We want to find which of 9 crystals of four elements has a band gap of 5.89 eV, within 0.10 eV. We calculate the band gap for one candidate at a time with CAM-B3LYP in VASP. We first relax all structures with r2SCAN and then carry out the calculations on them.

The table below lists the known mean atomic mass of each candidate.

| candidate | structure | mean atomic mass (u) |
|---|---|---|
| Al2InSbP2 | Imm2 | 58.7 |
| In2CuAuTe4 | I-4 | 125.1 |
| Al4CdAs4S | R3m | 55.2 |
| Al4CdAs4Se | R3m | 59.9 |
| MgCd3Te2Se2 | P3m1 | 96.8 |
| ScGaIn2O6 | P-6m2 | 44.0 |
| Al4CdAs4Te | R3m | 64.8 |
| ScGaAg2S4 | I-42m | 57.3 |
| ZrHf2TiO8 | C2/m | 52.0 |

The choice follows a trend from earlier results. In crystals of four elements, the band gap is mostly smaller when the mean atomic mass is higher.

The search opens with ScGaIn2O6, which gives 6.63 eV.

To bring the result down, we look for a crystal with a higher mean atomic mass. ScGaAg2S4, at 57.3 u, gives 5.29 eV.

Drawing a straight line through the last two points, we find the target at a mean atomic mass of roughly 51.3 u. We choose ZrHf2TiO8, whose mean atomic mass of 52.0 u lies closest, and obtain 7.27 eV.

A straight line through the last two results places the target at a mean atomic mass of about 55.7 u. Of the remaining candidates, Al4CdAs4S comes closest (55.2 u), and it gives 5.85 eV.

The search stops here, after four runs, because this crystal meets the target closely enough.